This search aimed to find the share of S replaced by Se that brings the density of WS2 (R3m) to 9.1 g/cm³, within 0.1 g/cm³. All runs used PET-OMat-S+D3(BJ) in UPET. Calculations could be set up at 0, 25, 50, 75 and 100 % and at no other settings.

Starting at 100 %, we obtained 9.5 g/cm³.

After the first run at the end of the range gave too high a value, the only settings left were on one side of it. We ran 75 % next. The result was 9.1 g/cm³.

With that, the target was met and the search was closed.